Finding a target density of states near the Fermi level among crystals that contain lanthanum

Which of 13 crystals that contain lanthanum has a density of states near the Fermi level of 0.372 states/eV per atom, within 0.030 states/eV per atom? The density of states near the Fermi level is calculated for one candidate at a time, with r2SCAN in the unnamed code. From earlier calculations, we already have the mean nearest-neighbour distance for each candidate:

| candidate | mean nearest-neighbour distance (Å) |
|---|---|
| LaAg2 (P6/mmm) | 2.9593 |
| La2CuPd (P4/mmm) | 3.1636 |
| La2SiGe (Amm2) | 2.8886 |
| LaIrSi3 (I4mm) | 2.5408 |
| LaAl2 (cubic Laves) | 3.0407 |
| LaAlGe (I4_1md) | 2.7396 |
| LaMg2TaO6 (P4/mmm) | 2.2046 |
| LaGa3Pt (I4mm) | 2.6363 |
| LaMg (CsCl type) | 3.4429 |
| LaNi2SiPb (I4mm) | 2.5195 |
| LaGa2 (P6/mmm) | 2.7683 |
| LaAl3Pd2 (P6/mmm) | 2.7405 |
| LaPd2 (P6/mmm) | 2.8181 |

For crystals that contain lanthanum, earlier results help. When the mean nearest-neighbour distance is larger, the density of states near the Fermi level is mostly higher as well. The choice follows this trend. We start with LaAl2. The result is 0.569 states/eV per atom. Above target, so the search turns to a smaller mean nearest-neighbour distance. LaPd2 has 2.8181 Å and gives 0.546 states/eV per atom. The value is above the target. Next is LaGa3Pt, with a smaller mean nearest-neighbour distance of 2.6363 Å. It gives 0.422 states/eV per atom. By a straight line through the last two points, the target needs a mean nearest-neighbour distance near 2.5630 Å. LaIrSi3 is closest, at 2.5408 Å, and gives 0.305 states/eV per atom. The search ends here without a match. From the results so far and the rule behind the search, the wanted crystal should have a mean nearest-neighbour distance between 2.5408 Å and 2.6363 Å. None of the untried candidates falls in that range. The closest result came from LaGa3Pt, at 0.422 states/eV per atom.